The task: find, among 13 crystals that contain tantalum, a crystal whose formation energy comes within 0.10 eV/atom of -2.94 eV/atom. SIESTA 5.4.2 computes one candidate after the other with optB88-vdW.

We already know the mean atomic mass for all candidates. Here are the values.

```
candidate                  mean atomic mass (u)
Ti2TaAl2W3 (C2)                             110
LaScTa2O8 (Cm)                               56
CaTaO3 (cubic perovskite)                    54
Ta2O5 (Pmmn)                                 63
TiTaN2O (Fmmm)                               55
KTa2AgS6 (Cmmm)                              70
TaMo3S8 (P-6m2)                              60
TaIr2Mo (P4/mmm)                            165
Ta5WC6 (C2/m)                                97
TaVO5 (I4mm)                                 45
K2TaNbO6 (P4/mmm)                            45
Ta2O5 (Pmm2)                                 63
TaNbAs2 (Imm2)                              106
```

Earlier data on crystals that contain tantalum suggest that the mean atomic mass and the formation energy rise together: a higher mean atomic mass mostly comes with a higher formation energy. The choice of candidates follows this.

LaScTa2O8 goes first, with a formation energy of -3.58 eV/atom.

Too low. We turn to KTa2AgS6, whose mean atomic mass is higher at 70 u, and obtain -1.05 eV/atom.

On a straight line, the target sits at a mean atomic mass around 60 u. We pick TaMo3S8, whose mean atomic mass of 60 u comes closest, and obtain -1.25 eV/atom.

After three runs, the search ends without a match. The results so far and the rule that guides the search put the mean atomic mass of the wanted crystal between 56 u and 60 u, yet none of the untried candidates falls in that range. The closest result belongs to LaScTa2O8, at -3.58 eV/atom.